The task is to tune the shear strain between [1-100] and [11-20] for GaS (P6_3/mmc) until its band gap is 2.50 eV, give or take 0.01 eV. Each run is an HSE06+D3 calculation in VASP. The setting is limited to a fixed set. It can take 0, +1.12, +2.25 and +3.38 %, and nothing in between.

The first run is at +3.38 %. It gives 2.39 eV.

As the first run was made at an end of the range and fell short, there is just one direction left to explore. Trying +1.12 % gives 2.50 eV.

That is close enough to 2.50 eV. We stop here.